We search for the strain along [001] under uniaxial stress that brings the volume per atom of Al3Fe5 (Cmmm) to 11.71 Å³, with a tolerance of 0.01 Å³. Each run uses PET-OMat-S in UPET. The calculations can be set up for the following settings and no others: -1.5, -0.75, 0, +0.75 and +1.5 %.

The search begins at 0 %, with a result of 11.62 Å³.

It is known that stretching a crystal usually gives it more volume. The value so far is too low, so the next run uses +1.5 %, with a result of 11.71 Å³.

This falls within the tolerance. The search is complete after two runs.